**TaNb2VO10 (Pm): finding the strain along [010] under uniaxial stress that gives a chosen density**

I looked for the strain along [010] under uniaxial stress at which the density of TaNb2VO10 (Pm) hits 4.899 g/cm³ (tolerance 0.005 g/cm³), using PET-OMat-S+D3(BJ) in UPET. Runs are only available at -2.4, -1.2, 0, +1.2 and +2.4 %.

At 0 % the result is 4.951 g/cm³. Since stretching a crystal usually lowers its density and the value so far is too high, +2.4 % is the next setting to try. It gives 4.902 g/cm³. That meets the target of 4.899 g/cm³ within the tolerance, so no further runs are needed.